## Finding a crystal with a given density among crystals that contain oxygen

We search 11 crystals that contain oxygen for a crystal whose density is 5.41 g/cm³ to within 0.10 g/cm³. Each candidate is calculated separately with PBEsol, using VASP.

We already have the mean atomic mass for each crystal, as follows.

```
candidate           mean atomic mass (u)
TiPbBi2O6 (Pmm2)                   76.90
VWO4 (Pnc2)                        49.80
NaLaSi2O6 (P4/mmm)                 31.41
CaAlBiO (P6_3mc)                   73.01
Zr3NbO8 (P-4m2)                    41.21
BaCaRuO4 (I4mm)                    48.92
YCrO3 (Pnma)                       37.78
MgMnO2 (P2_1/m)                    27.81
TiGe3O8 (C2/m)                     32.81
NdTaO4 (P2/c)                      64.86
Na4GeO3 (Cc)                       26.57
```

Earlier results for crystals that contain oxygen show that those with a higher mean atomic mass mostly have a higher density, and we use this to guide the choice.

The first candidate is Zr3NbO8, and its density comes out as 6.29 g/cm³.

The value is too high. NaLaSi2O6, whose mean atomic mass is lower at 31.41 u, comes next and gives 5.48 g/cm³.

With this result inside the tolerance, the search stops here, after two runs.